# Crystals of three elements: a search on density

Target: a density of 2.99 g/cm³, within 0.20 g/cm³. The candidates are 13 crystals of three elements. We run PBE calculations in VASP 6.6.1, one crystal after another. Known values of mean atomic mass for the candidates:

```
candidate  structure  mean atomic mass (u)
ZrGeO4        Pmn2_1                 37.98
AuB3As3           Pm                 64.88
Li3PO4        Pmn2_1                 14.47
MgMnTe2        P-3m1                 83.61
NbMo2Ge6        C222                 80.07
CsMgCl3     P6_3/mmc                 52.71
Ta2SiGe3        Amm2                101.31
YSbSe3          Immm                 89.52
GaP3O9            Cc                 23.59
Ti4AlC3     P6_3/mmc                 31.81
ScInN2           P-1                 46.95
InBP2            R3m                 46.89
Cd5SeS4         Immm                 76.93
```

In earlier results for crystals of three elements, candidates whose mean atomic mass is higher mostly have a density that is higher. We rely on this when choosing.

First up is Cd5SeS4, with a density of 5.96 g/cm³.

Since the value is too high, we look for a lower mean atomic mass. ZrGeO4 has 37.98 u. It gives 5.52 g/cm³.

Too high. We move to a lower mean atomic mass and try Li3PO4 (14.47 u). The result is 2.42 g/cm³.

A linear estimate from the last two points suggests a mean atomic mass near 18.79 u. The closest remaining crystal is GaP3O9, at 23.59 u. The result is 3.12 g/cm³.

This crystal matches the target within the tolerance. The search is done.